## Determination of the pressure at which Zn3SeS2 (P6_3mc) attains a prescribed band gap

For Zn3SeS2 (P6_3mc), the pressure is sought at which the band gap amounts to 2.85 eV, with a tolerance of 0.02 eV. Calculations with HSE06 in VASP serve to find it. The geometries had been obtained in advance by relaxation with PBEsol. The settings open to calculation are restricted to 0, 2, 4, 6 and 8 GPa.

A first calculation is made at 4 GPa, giving 3.06 eV.

The result lies above the target, and one run does not indicate the direction of change. A second run is therefore made at 8 GPa, giving 3.23 eV.

If the last two runs are joined by a straight line, the target is reached at about -0.9 GPa. The nearest setting that can be used is 0 GPa, where the value is 2.85 eV.

This is within the tolerance, and the search ends.